The aim is to identify, among 14 crystals of space group R3m that contain arsenic, a crystal with a minimum optical phonon frequency of 35.1 cm⁻¹ within 0.9 cm⁻¹, calculating the minimum optical phonon frequency of one candidate after another with PBEsol in the unnamed code. The candidates are listed below together with their known mean atomic mass.

```
candidate    mean atomic mass (u)
Al5B2Sb2As5                 55.33
Cs4CdAsP                   107.14
InBAs2                      68.87
Al3InBAs5                   58.12
MnInAsSe                    80.91
K4CdAsP                     53.53
Al4GaAs4P                   50.83
Rb4CdAsP                    80.03
GaIn3As4                    89.23
Al2Ga2Sb3As                 79.20
Ga2In3As2P3                 72.67
Al4GaAs5                    55.23
Ga7Sb3As4                   82.36
Al3In2AsP4                  50.94
```

Earlier results for crystals of space group R3m that contain arsenic show that those with a higher mean atomic mass mostly have a lower minimum optical phonon frequency, and this guides the choice of candidates.

1. First to be calculated is Cs4CdAsP, which comes out at 28.2 cm⁻¹.
2. Since the result lies below the target, the next candidate should have a lower mean atomic mass. The crystal GaIn3As4, with 89.23 u, gives 35.5 cm⁻¹.

This result lies within the tolerance, and the crystal is the one sought.